Search among films with (110) faces for a target ionisation energy

From 12 films with (110) faces, a crystal with an ionisation energy of 5.694 eV, within 0.200 eV, is to be found. Candidates are calculated singly with HSE06 in VASP. The crystal structures were relaxed with PBEsol before these calculations.

Values of band gap already calculated for the candidates are collected in the following table.

```
candidate,crystal structure,film,band gap (eV)
BAs(110),–,"12 Å, As at the surface",0.9
PbCl2(110),fluorite,4.9 Å,4.6
AlAgS2(110),I-42d,9.9 Å,3.1
SrCaPBr(110),P4/mmm,9.2 Å,1.3
YVO4(110),I4_1/amd,10.1 Å,4.3
SrO(110),rock salt,3.6 Å,2.8
HgSe(110),zinc blende,6.6 Å,1.4
YScN2(110),P4/mmm,4.7 Å,1.4
AgCl(110),rock salt,15.4 Å,2.4
CdO(110),zinc blende,5.4 Å,1.9
GaCuTe2(110),I-42d,8.5 Å,1.6
SnSeS(110),I4_1md,5.3 Å,1.6
```

In choosing among the candidates, use is made of the observation that, for films with (110) faces, a larger band gap mostly goes with a higher ionisation energy.

An ionisation energy of 6.372 eV is obtained for CdO(110), the first candidate. This is too high, so a crystal with a smaller band gap is taken next: HgSe(110), with 1.4 eV. It gives 5.760 eV. A value of 5.760 eV is obtained for HgSe(110), meeting the target of 5.694 eV. Two runs were needed in total.